Which pressure gives SnS2 (CdI2 type) a mean nearest-neighbour distance of 2.574 Å, to within 0.002 Å? PBE+D3(BJ) runs in Quantum ESPRESSO settle this. The accessible settings are limited to 0, 1.5, 3, 4.5 and 6 GPa.

A first run at 0 GPa yields 2.582 Å. So far the value is too high, and pressure usually brings the atoms closer together. Hence the next run uses 3 GPa. Result: 2.564 Å. Drawing a straight line through the last two results puts the target near 1.3 GPa. The run at 1.5 GPa, the nearest setting, gives 2.573 Å. The result is close enough to 2.574 Å, and the search is complete after three runs.